**Finding the pressure at which PdS (P4_2/m) reaches a target volume per atom**

The task is to bring the volume per atom of PdS (P4_2/m) to 16.423 Å³, within 0.100 Å³, by changing the pressure. Each run is an r2SCAN calculation in VASP. Only a fixed set of settings can be used. These are 0, 3, 6 and 12 GPa.

Our first calculation is at 0 GPa. It yields 17.373 Å³. The last run gives a value that is too high. The next setting follows from the fact that pressure lowers the volume per atom. It is 6 GPa, and it gives 16.643 Å³. The last step went the right way, but not far enough. So we go on to 12 GPa. It gives 16.063 Å³. We end with the pair 6 GPa and 12 GPa. They are neighbours, and their results lie on either side of 16.423 Å³. Neither is within the tolerance. The closer one is 6 GPa, at 16.643 Å³. Along a straight line between the two results, the target would be reached at about 8.3 GPa.